Task: find which of 14 crystals of space group P6_3/mmc has an elastic constant C11 of 271 GPa, within 10 GPa. Elastic constant C11 is calculated one candidate at a time with MACE-MPA-0 in MACE 0.3.16. The table lists the mean nearest-neighbour distance of every candidate, taken from earlier calculations.

```
candidate  mean nearest-neighbour distance (Å)
Ta2Ga                                    2.697
Na2AgSn                                  3.053
Zn4AlInO7                                1.981
TiCrN2                                   2.080
AlInO3                                   1.954
Zr2RuC                                   2.433
RbBiTe2                                  3.318
ZrMoN2                                   2.211
ThPt3                                    2.877
Si                                       2.368
Zr2SeC                                   2.461
BaAgBi                                   3.170
GaInO3                                   2.016
RbAuTe2                                  3.087
```

Among crystals of space group P6_3/mmc, a larger mean nearest-neighbour distance has mostly gone with a lower elastic constant C11 in earlier results. The search uses this to choose candidates.

Starting with RbAuTe2, the calculated elastic constant C11 is 32 GPa. To raise the value, Si (mean nearest-neighbour distance 2.368 Å, so smaller) is tried: 159 GPa. The value is too low. Zn4AlInO7, whose mean nearest-neighbour distance is smaller at 1.981 Å, gives 211 GPa. AlInO3 follows, chosen for its smaller mean nearest-neighbour distance of 1.954 Å. Result: 272 GPa. That meets the target within the tolerance. This crystal is the one sought, and the search ends here.